# Finding the biaxial strain in the (001) plane that gives ScHf2TaO8 (I-4) a chosen birefringence

At which biaxial strain in the (001) plane does the birefringence of ScHf2TaO8 (I-4) come to -0.1214, within 0.0010? This is answered with PBEsol in VASP 6.6.1. The available runs are limited to 0, +1, +2 and +3 %.

The search starts at 0 %. This gives -0.1113. Too high a result at the end of the range leaves only one direction open. The first run gave such a result. The next run therefore uses +2 %. It yields -0.1297. A straight line through the last two points crosses the target at about +1.1 %. The run at +1 %, the nearest setting, gives -0.1219. The result is close enough to the target. The search took three runs.